The task is to find the share of C replaced by Si at which Ta3Nb2C5 (Immm) has a lattice parameter b of 4.839 Å, within 0.004 Å. The calculations are carried out with PBEsol in VASP. The set of available settings is limited to 0, 40, 60 and 100 %.

At 100 %, the first calculation gives 5.101 Å.

At the extreme setting the value is too high. With no setting further out to try, the search has to continue on the opposite side, and 60 % is the next candidate. Its result is 4.849 Å.

That moved the value the right way, though not far enough. Going further, to 40 %, gives 4.839 Å.

That is within the tolerance, so the search finishes after three runs.

The runs discussed so far are summarised below, in the order in which they were performed.

```
share replaced (%)  b (Å)
100                 5.101
60                  4.849
40                  4.839
```